**Finding a wanted elastic constant C12 among crystals of space group Fd-3m**

Target: an elastic constant C12 of 77.72 GPa, within 4.00 GPa. Candidates: 11 crystals of space group Fd-3m. Each is calculated with PET-OMat-S in UPET, one at a time. Earlier calculations provide the volume per atom for all candidates. They are listed here.

| candidate | volume per atom (Å³) |
|---|---|
| Co | 11.40 |
| Sn3N4 | 13.63 |
| Rh | 15.03 |
| RbAlO2 | 16.69 |
| Zn2Re2O7 | 11.92 |
| CsOs2S6 | 25.30 |
| KAlO2 | 16.41 |
| MnTe2 | 27.24 |
| Mn2Re2O7 | 12.10 |
| Ge3N4 | 10.24 |
| MnS2 | 18.37 |

Earlier data on crystals of space group Fd-3m show a trend. A larger volume per atom mostly comes with a lower elastic constant C12.

1. Mn2Re2O7 is calculated first. The elastic constant C12 is 118.96 GPa.
2. The result exceeds the target. We move to RbAlO2, with a larger volume per atom of 16.69 Å³, and get 76.90 GPa.

This is the crystal sought. The search ends after two runs.